Nb4N5 (I4/m): search over share of N replaced by C for a target density

Calculations with PBE in CP2K were used to find the share of N replaced by C that brought the density of Nb4N5 (I4/m) to 6.47 g/cm³, within 0.03 g/cm³. Settings available for the runs: 0, 20, 80 and 100 %. Nothing in between could be run.

The series began at 0 %, with a result of 7.12 g/cm³. The first run had used a setting at one end of the range, and its result was too high. Only settings on one side were left, so 80 % came next. It gave 6.58 g/cm³.

A straight line through the last two runs reached the target at about 96 %. The nearest available setting was 100 %, which gave 6.49 g/cm³. This result was close enough to the target of 6.47 g/cm³, within the tolerance, and the search was finished.

All runs described above are listed below in the order they were made.

| share replaced (%) | density (g/cm³) |
|---|---|
| 0 | 7.12 |
| 80 | 6.58 |
| 100 | 6.49 |